To find the pressure at which the lattice parameter b of H5SeC9ClO (P-1) comes to 8.723 Å within 0.020 Å, we ran HSE06+D3 calculations in VASP 6.6.1. Calculations could be set up at 0, 1, 2 and 4 GPa and at no other settings.

The search began at 0 GPa. The result was 8.884 Å.

Because pressure usually shortens the lattice parameters and the last result was too high, the next setting followed directly: 2 GPa. Its run gave 8.615 Å.

The last two runs, joined by a straight line, pointed to about 1.2 GPa. The next run was at 1 GPa, the nearest available setting, and gave 8.724 Å.

This was within the tolerance, so the search ended after three runs.